### A target band gap among crystals of space group I-4 that contain selenium

The aim is to find, among 12 crystals of space group I-4 that contain selenium, a crystal whose band gap comes to 0.97 eV within 0.09 eV. The band gap of one candidate at a time is calculated with PBEsol in VASP.

For each candidate, the formation energy is already available from earlier calculations and is collected in the table that follows.

```
candidate,formation energy (eV/atom)
CdCu2GeSe4,-0.30
CaAl2Se4,-1.14
BeCd4Se5,-0.59
Mg5Te4Se,-0.89
ZrSi2GeSe8,-0.39
CuAgHgSiSe4,-0.25
Al2CdSe4,-0.77
CaMgTe2Se8,-0.29
TiHg2Se4,-0.45
Cu2HgSnSe4,-0.26
ScGaCu2Se4,-0.69
BaLiAgGeSe4,-0.93
```

The choice of candidates followed a trend seen in earlier results for crystals of space group I-4 that contain selenium, where a higher formation energy mostly comes with a smaller band gap. Calculating Al2CdSe4 first yields a band gap of 2.02 eV. That result is too high, so the next candidate is a crystal with a higher formation energy: TiHg2Se4, whose formation energy is -0.45 eV/atom. It gives 0.47 eV. The last two results, joined by a straight line, point to a formation energy of about -0.55 eV/atom. Since BeCd4Se5 comes nearest among those left, with -0.59 eV/atom, it is calculated next and gives 0.95 eV. This crystal is therefore the one the search was looking for, found after three runs.